### Transverse strain of Fe7Ni (Im-3m) and the strain along [110] under uniaxial stress required for a given value

This entry determines, by calculations with EAM in LAMMPS, the strain along [110] under uniaxial stress that brings the transverse strain of Fe7Ni (Im-3m) to -0.87 % within 0.09 %. Results can be obtained at -3, -1.5, +1.5 and +3 % and at no other setting.

Starting at -3 %, one obtains 0.94 %. It is known that a crystal that is stretched in one direction usually shrinks across it. With the current value too high, the appropriate next setting is therefore +1.5 %, giving -0.44 %. A linear estimate from the last two results places the target near +2.9 %. The closest setting that can be used is +3 %, which yields -0.87 %. The result meets the target within the tolerance, and the search stops here, after three runs.